The task is to find the biaxial strain in the (111) plane that gives CuPd (CsCl type) a Fermi velocity of 3.412 ×10⁵ m/s, to within 0.007 ×10⁵ m/s. The runs use r2SCAN in VASP 6.6.1. Calculations are available only at the following settings: -1.5, -1, -0.5 and 0 %.

A first calculation at 0 % yields 3.345 ×10⁵ m/s.

Starting at an extreme setting gave a value below the target. The remaining candidates therefore all lie on one side, and -1 % is tried next. The result is 3.409 ×10⁵ m/s. That falls within the tolerance, which ends the search. It took two runs in total.